Task: find the share of Ga replaced by Al at which the transverse speed of sound of GaInSb2 (P3m1) reaches 2.130 km/s, within 0.007 km/s. Calculations use PBEsol in VASP 6.6.1. Calculations are restricted to the settings 0, 33.3, 66.7 and 100 %.

A first run at 33.3 % gives a value of 2.089 km/s. The value falls short of the target. To establish which way to go, a run at 100 % follows. It gives 2.191 km/s.

By a linear estimate the target lies at about 60 %. The nearest setting, 66.7 %, is run next and gives 2.129 km/s. This agrees with the target within tolerance, which ends the search.

The following table records each of the runs above in the sequence in which they were made.

| share replaced (%) | transverse speed of sound (km/s) |
|---|---|
| 33.3 | 2.089 |
| 100 | 2.191 |
| 66.7 | 2.129 |